This entry determines, by calculations with HSE06 in VASP 6.6.1, the biaxial strain in the (010) plane that brings the band gap of In2TeSe (Fmmm) to 0.27 eV within 0.01 eV. Results can be obtained at -2.25, -1.5, -0.75 and 0 % and at no other setting.

At -0.75 %, the starting point, the result is 0.30 eV. With the value too high and only one run available, the direction is unknown, and a second run at -2.25 % returns 0.16 eV. The target falls between the results at -2.25 % and -0.75 %. The setting -1.5 % lies between them, and there the result is 0.23 eV. No available setting meets the target. Settings -1.5 % and -0.75 % are adjacent and bracket 0.27 eV, yet both miss it by more than the tolerance. The nearer result, 0.30 eV, comes from -0.75 %, and a straight line between the two results crosses the target at roughly -1.07 %.